Here we go through 11 crystals of space group P3m1, calculating the effective hole mass of one at a time with GLLB-SC in GPAW, until one reaches 0.62 mₑ within 0.02 mₑ. All calculations start from structures relaxed with r2SCAN.

Earlier calculations give the band gap for every candidate, as listed here.

```
candidate   band gap (eV)
MgZn3O4              3.00
TiSi3O8              6.81
Be3Cd3SeS5           3.03
MgPbS2               2.57
SrMg2AsP             2.77
HgPbSe2              0.98
MgCdHgTe3            0.84
Zn2Hg2SeS3           0.95
ZnS                  3.67
Si7SnC8              1.81
Mg5HgS6              2.71
```

Among crystals of space group P3m1, a larger band gap has in earlier results mostly gone with a larger effective hole mass, and we use this to pick the next candidate.

We start with TiSi3O8, which gives 1.76 mₑ. We need a lower value, so we choose MgPbS2 with its smaller band gap of 2.57 eV. It gives 0.72 mₑ. A straight line through the last two results puts the target at a band gap of about 2.16 eV. Of the crystals left, Si7SnC8 comes nearest, at 1.81 eV, and gives 0.70 mₑ. Since the value is too high, we move to HgPbSe2, which has a smaller band gap (0.98 eV). The result is 0.63 mₑ. This is the crystal we were after, which ends the search after four runs.